**Which of the crystals that contain phosphorus has the wanted minimum direct gap**

Candidates are 11 crystals that contain phosphorus. Want minimum direct gap at 1.103 eV, within 0.050 eV. LDA in SIESTA 5.4.2, one at a time. Known from earlier runs: the volume per atom of each candidate. See the table.

```
candidate             volume per atom (Å³)
LiBeP (P4/nmm)                      12.399
ZnSiAsP (I2_12_12_1)                19.801
SrCaPI (Pmm2)                       39.404
Ga4In4As3P5 (P1)                    23.369
In3AsP2 (I-4m2)                     26.006
AlGaInP3 (Imm2)                     21.648
NaSrP (P-62m)                       23.870
BaNaP (P-62m)                       26.800
Al4AsP3 (Amm2)                      20.714
Al2AsP (R3m)                        21.432
Ga4SbP3 (Amm2)                      21.804
```

We pick using a trend seen before in crystals that contain phosphorus. Those with a larger volume per atom mostly have a smaller minimum direct gap. The trend is not assumed beyond crystals that contain phosphorus.

1. Started with LiBeP. Got 1.562 eV.
2. The value is too high. With a larger volume per atom of 19.801 Å³, ZnSiAsP is next and gives 1.143 eV.

This crystal is the one we wanted. Search done after two runs.